Among 12 crystals that contain iodine we look for a crystal whose density is 2.38 g/cm³ to within 0.30 g/cm³. Each candidate is calculated separately with PBE, using the unnamed plane-wave code.

For all candidates the mean atomic mass is known in advance:

```
candidate          mean atomic mass (u)
Ta3Bi2I3 (P-3m1)                    168
NaI (Imm2)                           75
NaAg2I3 (P6/mmm)                    103
TaI (P6/mmm)                        154
Tl3ICl2 (P3m1)                      135
CuGe3Sb2I (P-4m2)                    93
BeI (rock salt)                      68
CsI (zinc blende)                   130
CdI2 (CdI2 type)                    122
CsI (rock salt)                     130
KSi3I (Pm-3m)                        50
Sc2I (I4/mmm)                        72
```

The choice is guided by a trend seen in earlier results for crystals that contain iodine: where the mean atomic mass is higher, the density is mostly higher.

The calculation for NaAg2I3, the first candidate, gives a density of 4.57 g/cm³. The value is too high. Moving to a lower mean atomic mass, we calculate BeI, whose mean atomic mass is 68 u, and obtain 5.17 g/cm³. The result for BeI does not follow the rule of thumb, since it is further from the target. The mean atomic mass is only part of the picture, and the search goes on. Since the value exceeds the target, we turn to a crystal with a lower mean atomic mass, KSi3I (50 u). Its result is 2.52 g/cm³. With a result this close to 2.38 g/cm³, this crystal is the one looked for, and the search is complete.